For HfN (rock salt), we look for the share of N replaced by C that gives a density of states near the Fermi level of 0.144 states/eV per atom (within 0.008 states/eV per atom). Calculations with PBE in CP2K will tell us. Our choice is limited to 0, 33.3, 66.7 and 100 %. Any other setting is outside what we can compute.

First try: 66.7 %. This gives 0.178 states/eV per atom.

Too high. We need a second point to see which way the value moves. At 100 % it is 0.143 states/eV per atom.

That is within the tolerance, so the search ends.

For the exact target of 0.144 states/eV per atom, interpolation between the runs gives about 99.0 %.